We want to know the biaxial strain in the (001) plane for which the volume per atom of ZrSiGe2O8 (C2) comes to 17.1 Å³ within 0.1 Å³. Calculations with PBE, carried out in CP2K, will tell us. The set of possible settings is fixed: runs can be made at -3, -1.5, 0, +1.5 and +3 %, but not at any other value.

Our first run is at 0 %, and it comes out at 17.6 Å³.

Our current result is too high, and we know that stretching a crystal usually gives it more volume. This tells us which side of the range to search, and the next run, with −1.5 %, gives 17.1 Å³.

This meets the target of 17.1 Å³ within the tolerance, and the search is complete.